At which biaxial strain in the (0001) plane does the minimum direct gap of Si4Sn (R3m) come to 0.544 eV, within 0.010 eV? To answer this, r2SCAN calculations are run in the unnamed code at several settings. Runs are available only at the following settings: -0.75, 0, +0.75 and +1.5 %.

A first run is made at +1.5 %. It gives 0.414 eV.

The first run used the setting at one end of the available range, and its result was too low. Only settings on one side of it remain, so the next run uses 0 %, which gives 0.550 eV. This value matches 0.544 eV within the tolerance, which ends the search.